This brief looks for the share of Te replaced by Sb at which Ga3Te2Se (sheet) has a maximum gap near the Fermi level of 1.552 eV, to within 0.030 eV. The calculations use PBEsol and are run with the unnamed code. For reference, the available settings are 0, 8.33, 12.5 and 25 %, and no others.

We begin at 12.5 %, which gives 1.344 eV. Since the result is too low and the direction is not yet known, the next run is at 8.33 %. It yields 1.422 eV. From the last two runs, a linear estimate gives roughly 1.4 %. The next run is at 0 %, the nearest available setting, with a result of 1.543 eV. With this, the target of 1.552 eV is reached within the tolerance, and no further runs are needed.